Biaxial strain in the (11-20) plane as a handle on the in-plane stress of Al2Ga2InP5 (R3m)

For Al2Ga2InP5 (R3m), we want the biaxial strain in the (11-20) plane that gives an in-plane stress of -5.2 GPa within 0.5 GPa. Calculations with PBEsol in VASP 6.6.1 settle this. The set of possible settings is limited to -3, -1.5, +1.5 and +3 %.

The search begins with a run at +3 %, which gives 4.8 GPa.

Our value is too high. It is known that more stretching needs more tensile stress. Following that, we try -1.5 % and obtain -2.6 GPa.

A linear estimate from the last two runs puts the target near -3.1 %. We run at -3 %, the closest setting available, and get -5.2 GPa.

That is within the tolerance, which ends the search after three runs.

The table below lists every run described above, in the order in which it was made.

\begin{tabular}{lr}
\hline
strain (\%) & in-plane stress (GPa) \\
\hline
3 & 4.8 \\
-1.5 & -2.6 \\
-3 & -5.2 \\
\hline
\end{tabular}